From 9 crystals that contain chlorine, a crystal with an elastic constant C13 of 12.32 GPa, within 1.00 GPa, is to be found. Candidates are calculated singly with PBE in VASP 6.6.1.

Earlier calculations give the following values of volume per atom for the candidates.

```
candidate	structure	volume per atom (Å³)
CsKICl	R3m	45.13
Na3I2Cl	P-3m1	30.55
CsTlCl2	P-3m1	39.22
CsLiBrCl	P4/nmm	32.32
ZnGeCl6	R-3	22.70
SrCaNCl	R3m	21.42
LiPtClO6	P312	11.01
CuAgCl2	P4/mmm	19.77
Ag2ClF	P4/mmm	18.89
```

Earlier results for crystals that contain chlorine show that those with a larger volume per atom mostly have a lower elastic constant C13. This is used to guide the choice of candidates.

The search starts with SrCaNCl, for which 25.42 GPa is obtained. This is too high, so a crystal with a larger volume per atom is taken next: CsLiBrCl, with 32.32 Å³. It gives 5.88 GPa. From a straight line through the two latest results, a volume per atom of about 28.73 Å³ is expected. Of the remaining crystals, Na3I2Cl (30.55 Å³) is nearest, giving 11.87 GPa. The search ends with Na3I2Cl, whose value of 11.87 GPa meets the target of 12.32 GPa after three runs.